**The in-plane stress of Fe7Ni (Pmmm) and the biaxial strain in the (100) plane needed to hit the target**

My goal was an in-plane stress of −3.5 GPa for Fe7Ni (Pmmm), within 0.3 GPa, by adjusting the biaxial strain in the (100) plane. I did the calculations in LAMMPS 22 Jul 2025 at the EAM level. Any run I do has to be at one of -2, -1, +1 and +2 %, as no other settings are possible.

I started at +2 % and got 3.1 GPa.

The value so far was too high. Since more stretching needs more tensile stress, I knew which side to go to, and the next run at +1 % gave 1.6 GPa.

From a linear estimate based on the last two results, the target should lie near −2.4 %. I ran the closest available setting, −2 %, and got −3.3 GPa.

That falls within the tolerance, so I did not need further runs. It took three runs in all.